We want the pressure at which the mean nearest-neighbour distance of Zr3GaMo3Sn (R3) reaches 2.5984 Å, within 0.0030 Å, and we find it with PBEsol calculations in Quantum ESPRESSO. Here the calculations cover 0, 3, 6, 9 and 12 GPa and no other settings.

We start at 0 GPa and get 2.6436 Å. Right now we are too high. Here the physics helps: pressure usually brings the atoms closer together. That points us to 6 GPa, which gives 2.6114 Å. Fitting a straight line to the last two results, we land at roughly 8.4 GPa. The closest setting is 9 GPa, and there we get 2.5969 Å. We are within the tolerance now, so we can stop. In total it takes three runs.